Sought here is the strain along [0001] under uniaxial stress at which Ni3Sn2S2 (R-3m) attains a volume per atom of 16.18 Å³, within 0.01 Å³, as calculated with r2SCAN in the unnamed plane-wave code. Runs are restricted to -2.4, -1.2, 0, +1.2 and +2.4 %, and no intermediate settings can be computed.

At 0 %, the first run gives 16.28 Å³. It is known that stretching a crystal usually gives it more volume. As the current value is too high, the next setting is -1.2 %, and it gives 16.23 Å³.

The last two runs, joined by a straight line, point to about -2.4 %. Taking the nearest setting, -2.4 %, gives 16.18 Å³. The target of 16.18 Å³ is met within the tolerance, and no further runs are needed.